The question is at which thickness of a film with (11-20) faces the surface energy of BaSi2 (P6/mmm) reaches 0.742 J/m², within 0.009 J/m². I answer it with LDA calculations in GPAW 26.7.0. I can run the calculations at 4.1, 6.1, 8.1 and 10.2 Å and at no other settings.

The first result, at 6.1 Å, is 0.684 J/m².

The value lies below the target. To find the direction, I add a run at 4.1 Å, which gives 0.739 J/m². This lies within the tolerance, so I stop the search.